# The strain along [100] under uniaxial stress that gives Si3Ge2SnN8 (C2/m) a chosen density

The target is a density of 5.491 g/cm³ for Si3Ge2SnN8 (C2/m), within 0.006 g/cm³. The setting to vary is strain along [100] under uniaxial stress. Each run uses PET-OMat-S in UPET 0.3.1. The settings at which a calculation may be performed are restricted to 0, +1.2, +2.4 and +3.6 %.

The first run is at 0 %. It gives 5.538 g/cm³.

So far the result was too high. It is known that stretching a crystal usually lowers its density. That pointed to +1.2 % as the next setting. The run gave 5.494 g/cm³. This is within the tolerance. The search ends here.